### The substitution energy across antimony-doped crystals: finding a match to a target

Which of 14 antimony-doped crystals has a substitution energy of 1.3 eV, to within 0.2 eV? We calculate the substitution energy with PBEsol in the unnamed code, one candidate at a time.

From earlier calculations, the candidates have these values of change in volume per atom:

| candidate | crystal structure | defect | change in volume (%) |
|---|---|---|---|
| CoSe | NiAs type | Sb-doped, cell of 36 atoms | 4.86 |
| Cd5HgS6 | P3m1 | Sb-doped, cell of 36 atoms | 1.75 |
| Ta5Si3 | I4/mcm | Sb-doped, cell of 32 atoms | 1.55 |
| HfMoAs4 | Cm | Sb-doped, cell of 36 atoms | 0.97 |
| ScIn3S6 | R3 | Sb-doped, cell of 30 atoms | 2.58 |
| ZnCu2SiS4 | Pmn2_1 | Sb-doped, cell of 32 atoms | 3.29 |
| Ba2Nb5O9 | P4/mmm | Sb-doped, cell of 32 atoms | 3.55 |
| Ta2NbN3 | P-62c | Sb-doped, cell of 36 atoms | 2.28 |
| Mo3Ge | Pm-3n | Sb-doped, cell of 32 atoms | 1.23 |
| Co2NiSi6 | P-3m1 | Sb-doped, cell of 36 atoms | 2.40 |
| InN | wurtzite | Sb-doped, cell of 36 atoms | 4.90 |
| PdPt3Si3Ge | Pm | Sb-doped, cell of 32 atoms | 2.30 |
| Zr2TaNb5N5 | Pmm2 | Sb-doped, cell of 26 atoms | 2.42 |
| FeGe2 | I4/mcm | Sb-doped, cell of 24 atoms | 2.17 |

Earlier results for antimony-doped crystals show that those with a larger change in volume per atom mostly have a higher substitution energy. This guides the choice of the next candidate.

1. We start with Sb-doped ScIn3S6, whose substitution energy comes out as 2.5 eV.
2. The result lies above the target. We therefore move to Sb-doped Cd5HgS6, with a smaller change in volume per atom of 1.75 %, and obtain 2.6 eV.
3. Contrary to the rule of thumb, Sb-doped Cd5HgS6 takes us further from the target. The change in volume per atom is clearly not the only factor, and the search goes on. To bring the value down, we pick Sb-doped HfMoAs4, whose change in volume per atom of 0.97 % is smaller. This yields 0.5 eV.
4. A straight line through the last two results puts the target at a change in volume per atom of about 1.27 %. Of the candidates left, Sb-doped Mo3Ge comes nearest (1.23 %), and it gives 1.2 eV.

This is the crystal we were looking for, and the search ends here.